Which of 10 crystals of space group P-3m1 comes to a minimum direct gap of 2.35 eV, within 0.20 eV, was determined through successive r2SCAN+D4 calculations in VASP, one candidate per run. For each candidate, the mean nearest-neighbour distance had already been calculated. These values are as follows.

```json
[
  {"candidate": "Cd3H4O5", "mean nearest-neighbour distance (Å)": 1.42},
  {"candidate": "CaMg2As2", "mean nearest-neighbour distance (Å)": 2.72},
  {"candidate": "CaH2O2", "mean nearest-neighbour distance (Å)": 1.25},
  {"candidate": "MgH2O2", "mean nearest-neighbour distance (Å)": 1.19},
  {"candidate": "SrMg2As2", "mean nearest-neighbour distance (Å)": 2.77},
  {"candidate": "LuF3", "mean nearest-neighbour distance (Å)": 2.18},
  {"candidate": "La2O3", "mean nearest-neighbour distance (Å)": 2.43},
  {"candidate": "Mg3H4O5", "mean nearest-neighbour distance (Å)": 1.33},
  {"candidate": "Ga2TeSe", "mean nearest-neighbour distance (Å)": 2.50},
  {"candidate": "La2SO2", "mean nearest-neighbour distance (Å)": 2.54}
]
```

The choice was guided by earlier results for crystals of space group P-3m1, in which a larger mean nearest-neighbour distance usually accompanied a smaller minimum direct gap.

A calculation for MgH2O2, the first candidate, yields 5.31 eV. The value being too high, the search turns to LuF3, which has a larger mean nearest-neighbour distance (2.18 Å). Its calculated value is 8.64 eV. The result for LuF3 moved away from the target, contrary to the rule of thumb, which shows that the mean nearest-neighbour distance is not the only factor. Since the value exceeds the target, the next candidate is CaMg2As2, whose mean nearest-neighbour distance is larger at 2.72 Å. Its result is 2.38 eV. This crystal is therefore the one that was sought, and the search ended there.